The target was a change in volume per atom of 0.419 %, with a tolerance of 0.100 %, and the candidates were 9 germanium-doped crystals. Each run used r2SCAN in VASP and covered a single candidate. Earlier calculations had given the distance to the site's neighbours for every candidate. These values are collected in the following table.

```json
[
  {"candidate": "GaInCu2O4", "crystal structure": "P-3m1", "defect": "Ge-doped, cell of 32 atoms", "mean distance to neighbours (Å)": 2.017},
  {"candidate": "AlIn2SbP2", "crystal structure": "Imm2", "defect": "Ge-doped, cell of 30 atoms", "mean distance to neighbours (Å)": 2.548},
  {"candidate": "CaMg2Bi2", "crystal structure": "P-3m1", "defect": "Ge-doped, cell of 30 atoms", "mean distance to neighbours (Å)": 2.893},
  {"candidate": "Os2Si3", "crystal structure": "Pbcn", "defect": "Ge-doped, cell of 40 atoms", "mean distance to neighbours (Å)": 2.665},
  {"candidate": "Al3As2P", "crystal structure": "I-4m2", "defect": "Ge-doped, cell of 30 atoms", "mean distance to neighbours (Å)": 2.486},
  {"candidate": "GaAlAs2", "crystal structure": "P2/m", "defect": "Ge-doped, cell of 32 atoms", "mean distance to neighbours (Å)": 2.455},
  {"candidate": "AlGa5As4P2", "crystal structure": "Pmm2", "defect": "Ge-doped, cell of 24 atoms", "mean distance to neighbours (Å)": 2.457},
  {"candidate": "Ga3InAs2P2", "crystal structure": "R3m", "defect": "Ge-doped, cell of 32 atoms", "mean distance to neighbours (Å)": 2.456},
  {"candidate": "Al2SiO5", "crystal structure": "Pnma", "defect": "Ge-doped, cell of 32 atoms", "mean distance to neighbours (Å)": 1.737}
]
```

Among germanium-doped crystals, earlier results showed that the change in volume per atom was mostly smaller where the distance to the site's neighbours was larger. The search followed this trend.

Starting with Ge-doped AlGa5As4P2, we found a change in volume per atom of 0.652 %. Since the last result was too high, a candidate with a larger distance to the site's neighbours was taken. For Ge-doped Al3As2P (2.486 Å), 0.476 % was obtained. This crystal met the target within the tolerance, and the search ended after two runs.